# Search over biaxial strain in the (001) plane for a chosen volume per atom in Si3Ge3N8 (C2)

The question is which biaxial strain in the (001) plane gives Si3Ge3N8 (C2) a volume per atom of 10.845 Å³, within 0.040 Å³. It is answered by calculations with MACE-MPA-0, carried out in MACE. Calculations are available only at the following settings: -3, -1.5, 0, +1.5 and +3 %.

At −1.5 %, the first run yields 10.498 Å³.

The next run uses +1.5 % and gives 10.947 Å³. This choice follows from the value so far being too low, since stretching a crystal usually gives it more volume.

The target lies between the results at −1.5 % and +1.5 %, so the next run is at 0 %, between the two. It gives 10.722 Å³.

Neither 0 % nor +1.5 %, which are neighbouring settings, gives a result within the tolerance, although the target of 10.845 Å³ lies between their values. The better of the pair is +1.5 %, giving 10.947 Å³. Interpolating linearly, the target would be met at about +0.8 %.